We searched 13 crystals of two elements for a band gap of 0.71 eV within 0.10 eV, running revPBE in GPAW on one candidate at a time. The mean nearest-neighbour distance of each candidate was known from earlier calculations:

| candidate | mean nearest-neighbour distance (Å) |
|---|---|
| TiO2 (fluorite) | 2.11 |
| SiC (wurtzite) | 1.90 |
| Ta2Nb (P-3m1) | 2.86 |
| ZrO2 (P4_2/nmc) | 2.07 |
| HfS (WC type) | 2.63 |
| InRh (CsCl type) | 2.82 |
| SiGe (wurtzite) | 2.44 |
| Si7C (P-43m) | 2.15 |
| AlRu (WC type) | 2.58 |
| ZrO2 (rutile) | 2.12 |
| SnC (wurtzite) | 2.21 |
| TiO2 (P6_222) | 1.83 |
| Zr3Ag (Cu3Au type) | 3.13 |

We relied on a trend seen earlier for crystals of two elements, where those with a larger mean nearest-neighbour distance mostly had a smaller band gap. For the first candidate, ZrO2 (rutile), the band gap came out as 3.58 eV. Since the result was too high, we chose Ta2Nb, with a larger mean nearest-neighbour distance of 2.86 Å. It gave 0.00 eV. Following a straight line through the last two points to a mean nearest-neighbour distance of about 2.71 Å, we chose HfS (2.63 Å). The result was 0.00 eV. This was too low, so the next candidate had a smaller mean nearest-neighbour distance: SiGe, at 2.44 Å. It gave 0.38 eV. The linear estimate pointed to a mean nearest-neighbour distance of about 2.27 Å. Among the remaining candidates, SnC was nearest with 2.21 Å, and it gave 0.73 eV. It met the target of 0.71 eV, so no further crystals were examined.